### Search for a given Debye temperature among crystals that contain cadmium

Among 11 crystals that contain cadmium, one with a Debye temperature of 370.84 K, within 9.00 K, was sought. Candidates were calculated one after another with rev-vdW-DF2, using VASP 6.6.1.

The following table gives the known mean atomic mass of each candidate.

| candidate | structure | mean atomic mass (u) |
|---|---|---|
| CdO | wurtzite | 64.2 |
| CdSe | rock salt | 95.7 |
| CdO | rock salt | 64.2 |
| CdTe | wurtzite | 120.0 |
| CdSe | zinc blende | 95.7 |
| CdFeO2 | P4/mmm | 50.1 |
| CdSe | NiAs type | 95.7 |
| Cd3Te2Se | P-3m1 | 111.9 |
| Cd2TeSe | P4/mmm | 107.8 |
| Mg2CdSnO4 | Pm | 43.0 |
| CdSe | wurtzite | 95.7 |

In earlier results for crystals that contain cadmium, those with a higher mean atomic mass tended to have a lower Debye temperature. Candidates were chosen with this in mind.

First, CdSe (wurtzite) was taken, giving a Debye temperature of 170.25 K. To raise the value, CdFeO2 was calculated next, its mean atomic mass being 50.1 u and thus lower. The result was 371.17 K. The crystal therefore met the requirement, and the search stopped here.